The question here is at which biaxial strain in the (111) plane the minimum optical phonon frequency of AlAs (zinc blende) reaches 354.23 cm⁻¹, within 1.00 cm⁻¹, and we answer it with r2SCAN+D4 calculations in the unnamed code. Because runs can only be done at -2, -1, +1 and +2 %, the question has to be settled at one of these settings.

At +2 %, the first calculation yields 345.77 cm⁻¹.

Since the extreme setting we began with gave a value that was too low, the search could only proceed in one direction. Running +1 % next gave 353.95 cm⁻¹. With that, the result sits within the tolerance of the target, and the search closes after two runs.